The aim is to find, among 13 crystals of space group P2, a crystal whose minimum direct gap is 2.77 eV to within 0.10 eV. The minimum direct gap was computed with LDA in SIESTA 5.4.2, one candidate at a time. We list below the mean atomic mass of all candidates, which is known beforehand.

\begin{tabular}{lr}
\hline
candidate & mean atomic mass (u) \\
\hline
Sc2TaNbO8 & 41.0 \\
SiSnPbO6 & 50.0 \\
SiSnCO6 & 28.3 \\
ScTa2AlO8 & 46.8 \\
InCuW2O8 & 56.2 \\
SiGeSnO6 & 35.0 \\
MgZnMo2O8 & 34.1 \\
AuW2SbO8 & 67.9 \\
HfSiSnO6 & 46.8 \\
AlCuW2O8 & 48.9 \\
MgZnW2O8 & 48.8 \\
Y2TaNbO8 & 48.3 \\
ScCuW2O8 & 50.3 \\
\hline
\end{tabular}

Earlier results for crystals of space group P2 show that those with a higher mean atomic mass mostly have a smaller minimum direct gap. We use this to guide the choice of candidates. Starting with AlCuW2O8, we obtain a minimum direct gap of 0.87 eV. Since the result is too low, we moved to a lower mean atomic mass and calculated MgZnMo2O8 (34.1 u), obtaining 2.32 eV. A straight line through the last two results puts the target at a mean atomic mass of about 29.5 u. Of the candidates left, SiSnCO6 comes nearest (28.3 u), and it gives 2.79 eV. With this result, the crystal is identified after three runs.